# Identifying a crystal with a specified shear modulus among crystals that contain barium

The shear modulus of 10 crystals that contain barium is calculated one candidate after another with SevenNet-0 in SevenNet 0.13.0, until one is within 3.0 GPa of 79.7 GPa.

For each candidate, the formation energy is already known from earlier calculations and is shown in the table.

```
candidate	formation energy (eV/atom)
Ba8ZrHfO12 (R-3)	-2.8749
BaCaScNbO6 (R3)	-3.0872
BaSrO4 (Amm2)	-1.8452
Ba3Zr2NbO9 (P4/mmm)	-3.1113
Ba2Cu3AgO4 (C2/m)	-1.3267
Ba2NbAlO6 (Fm-3m)	-2.9159
Ba2NbBiO6 (P4/mmm)	-2.3556
Ba2SrCaCu4Bi4 (C2/m)	-0.5466
BaPbI2F2 (R-3m)	-1.9694
BaScNbSnO6 (R3m)	-2.6875
```

Among crystals that contain barium, a higher formation energy has mostly gone together with a lower shear modulus in earlier results, and the choice was made accordingly.

Starting with Ba8ZrHfO12, the calculated shear modulus is 36.5 GPa.

Too low a value calls for a lower formation energy. The next candidate, Ba3Zr2NbO9 with -3.1113 eV/atom, gives 79.9 GPa.

This is the crystal being searched for, and the search ends after two runs.